Among 12 crystals of two elements, a band gap of 3.9 eV (tolerance 0.2 eV) is sought. Each candidate is calculated in turn with MVS using VASP. Structure relaxation was done separately, with HSE06, before these calculations. The table below lists the mean atomic mass already known for each candidate.

```
candidate       mean atomic mass (u)
SiGe (P6_3mc)                  50.36
SiO2 (P3_221)                  20.03
CdP2 (Pna2_1)                  58.12
SiO2 (rutile)                  20.03
BP (wurtzite)                  20.89
SiSn (P6_3mc)                  73.40
SiC (P3m1)                     20.05
SiC (P6_3mc)                   20.05
Ta2O5 (Cmmm)                   63.13
ZrO2 (P2_1/c)                  41.07
GeSe2 (I-42d)                  76.86
BeO (P4_2/mnm)                 12.51
```

Trend from earlier results, limited to crystals of two elements: higher mean atomic mass, mostly smaller band gap. Candidates are picked accordingly.

For BeO, the first candidate, the band gap comes out as 8.4 eV. To bring the value down, SiGe is taken next, with a higher mean atomic mass of 50.36 u. It gives 1.0 eV. A linear estimate from the last two results gives a mean atomic mass of about 35.53 u. The closest remaining candidate is ZrO2 (41.07 u), which yields 4.4 eV. After three runs, no match was found. The results so far and the rule that guided the search place the wanted mean atomic mass between 41.07 u and 50.36 u, and no untried candidate falls in that range. The closest result was that of ZrO2, at 4.4 eV.